From 9 crystals of space group P-3m1 that contain carbon, find one with a minimum optical phonon frequency of 42 cm⁻¹, to within 6 cm⁻¹. Candidates are calculated singly with PBEsol in Quantum ESPRESSO. Earlier calculations give the following values of volume per atom for the candidates.

```
candidate  volume per atom (Å³)
CaAl2C2                  12.822
Nb2CN                    10.670
Ti3CN2                    9.492
Hf2TaC2N                 11.512
Rb2PdC2                  25.761
Zr2CN4                   12.347
Ti2CN4                   10.328
Na2PdC2                  17.961
Cs2PdC2                  28.176
```

To choose the next candidate, use the trend seen earlier for crystals of space group P-3m1 that contain carbon: those with a larger volume per atom mostly have a lower minimum optical phonon frequency. The first candidate is Ti2CN4, with a minimum optical phonon frequency of 165 cm⁻¹. Above the target: a larger volume per atom is needed, and Rb2PdC2, at 25.761 Å³, gives 38 cm⁻¹. That matches the target of 42 cm⁻¹, and the search stops after two runs.